### Finding the thickness of a film with (110) faces that gives CdO (zinc blende) the wanted minimum direct gap

So here's the problem: for CdO (zinc blende), what thickness of a film with (110) faces gives a minimum direct gap of 0.67 eV, to within 0.02 eV? We'll work it out with r2SCAN calculations in VASP. The set of possible runs is limited to 5.4, 7.2, 9 and 10.8 Å.

Our first setting is 9 Å, and it gives 0.75 eV.

That's over the target, and a single run doesn't show the direction. So we try 5.4 Å, and that gives 1.02 eV.

That moved us the wrong way, so we try 10.8 Å, on the other side, and get 0.66 eV.

This result is within the tolerance, which ends the search.